For Al3Ni (Pmmm), the biaxial strain in the (001) plane that gives an in-plane stress of 1.063 GPa, within 0.200 GPa, is sought here with PBEsol in VASP. The accessible settings are limited to -1.6, -0.8, +0.8 and +1.6 %, and no intermediate values can be run.

Starting at −0.8 %, the result is −1.176 GPa. Physically, more stretching needs more tensile stress. The value so far being too low, the next run uses +0.8 % and produces 0.466 GPa.

A straight line through the last two runs reaches the target at about +1.38 %. The nearest available setting is +1.6 %, which gives 1.006 GPa. That result lies within the tolerance, so the search stops here after three runs.